It is to be determined at which biaxial strain in the (0001) plane the density of Ge4SnTe4S (R3m) is 5.71 g/cm³, with a tolerance of 0.01 g/cm³. rev-vdW-DF2 calculations in VASP are used for this. Calculations can be carried out only at the following settings: 0, +0.8, +1.6 and +2.4 %.

A first run was made at 0 %, giving 5.84 g/cm³.

Because stretching a crystal usually lowers its density, a value that is too high indicates on which side the next setting should lie. The run is therefore made with +0.8 %. It gives 5.79 g/cm³.

According to a straight line through the last two points, the target lies at about +2.08 %. A run at the nearest setting, +2.4 %, yielded 5.71 g/cm³.

This agrees with the target of 5.71 g/cm³ within the tolerance. The search is therefore completed, after three runs.

All completed runs are given in the following table, listed in the order in which they were made.

```
strain (%),density (g/cm³)
0,5.84
0.8,5.79
2.4,5.71
```